The question is which of 11 films with (010) faces that contain silicon has a work function of 4.76 eV, to within 0.06 eV. To answer it, we calculate the work function candidate by candidate, using PBEsol in Quantum ESPRESSO 7.5.

Earlier calculations give us the mean nearest-neighbour distance of every candidate, listed here:

```
candidate        crystal structure                     film  mean nearest-neighbour distance (Å)
CoNi2IrSi4(010)                  –  12 Å, Ir at the surface                               2.2680
NiPdSi2(010)                Pmn2_1                   10.7 Å                               2.3287
HfTiSi4(010)                  Amm2                    7.2 Å                               2.4861
VCo2NiSi2(010)              P2_1/m                    5.3 Å                               2.2830
TaWSi4(010)                   Cmmm                   11.9 Å                               2.5598
Mo2Si3Ge(010)                 Amm2                    6.8 Å                               2.5565
La2HgSi2Pb(010)               Imm2                    6.8 Å                               2.7734
SiGe2C(010)                     Cm                    4.7 Å                               1.9998
ScVSi2Ge2(010)                Amm2                    5.4 Å                               2.5344
ZrTiSi2(010)                Pmn2_1                    6.7 Å                               2.4799
TiVSi4(010)                   Amm2                    8.6 Å                               2.4481
```

To choose well, we use what earlier results show for films with (010) faces that contain silicon, namely that a larger mean nearest-neighbour distance mostly comes with a smaller work function.

1. First we calculate HfTiSi4(010) and get a work function of 4.55 eV.
2. That is too low, so next we try a crystal with a smaller mean nearest-neighbour distance: TiVSi4(010), whose mean nearest-neighbour distance is 2.4481 Å. It gives 4.52 eV.
3. Here the rule of thumb fails, since TiVSi4(010) gives a value further from the target. The mean nearest-neighbour distance is not all that matters, so we keep searching. We are below the target, which points to a smaller mean nearest-neighbour distance. The next candidate is NiPdSi2(010), with a mean nearest-neighbour distance of 2.3287 Å, and it gives 4.79 eV.

So this is the crystal we were looking for, and the search stops here after three runs.